## Finding the biaxial strain in the (010) plane that gives Na4ZrCO6 (C2) a target volume per atom

For Na4ZrCO6 (C2), we search for the biaxial strain in the (010) plane that gives a volume per atom of 15.042 Å³ within 0.030 Å³, using PBE in VASP. A run is possible at -1.5, 0, +1.5 and +3 %, and at no setting in between or beyond.

We start at 0 % and obtain 14.738 Å³. Because the value is too low and stretching a crystal usually gives it more volume, the search chooses +3 % next. That run returns 15.056 Å³.

With this result inside the tolerance, the search is complete. Interpolating the results, we estimate that exactly 15.042 Å³ occurs at about +2.87 %.